# Finding a crystal with a chosen minimum direct gap among crystals of four elements

We have 14 crystals of four elements and want one with a minimum direct gap of 1.025 eV, give or take 0.070 eV. The minimum direct gap is calculated with PBEsol+D3(BJ), using VASP 6.6.1, for one crystal at a time. Before these calculations, the structures had been relaxed with PBE, which is not the method used for the values here.

For every candidate we already know the mean atomic mass, as the following table shows.

```
candidate    structure  mean atomic mass (u)
GaIn3Cd2O8        R-3m                 54.79
SiGe2SnO8         P2/m                 35.00
Al6SbAs4P           Cm                 51.19
Na4PbTeC           R3m                 62.68
Mg6Te2SeS3        P31m                 48.02
In2SiGeO7           Cm                 40.21
Zn2Al3InO8          Cm                 32.47
K4PbTeC            R3m                 71.89
AlGaInAs3         Imm2                 72.72
Cs2SnPbCl6      P4/mmm                 80.44
MgZn4CdO6         P3m1                 41.19
Zn2Al3GaO8          Cm                 29.24
Zn7Te2Se2S3       Imm2                 69.07
Cs2SnPbI6       P4/mmm                135.31
```

Among crystals of four elements, a higher mean atomic mass has mostly gone with a smaller minimum direct gap in earlier results. This tells us where to look first.

1. We begin with Al6SbAs4P, which gives 1.347 eV.
2. Since we are above the target, we move to a higher mean atomic mass. The candidate is Zn7Te2Se2S3 (69.07 u), and it gives 0.775 eV.
3. A linear estimate from the last two results points to a mean atomic mass near 61.26 u. The closest remaining candidate is Na4PbTeC (62.68 u), which gives 0.993 eV.

This crystal meets the target of 1.025 eV within the tolerance, so it is the one we were looking for. The search took three runs.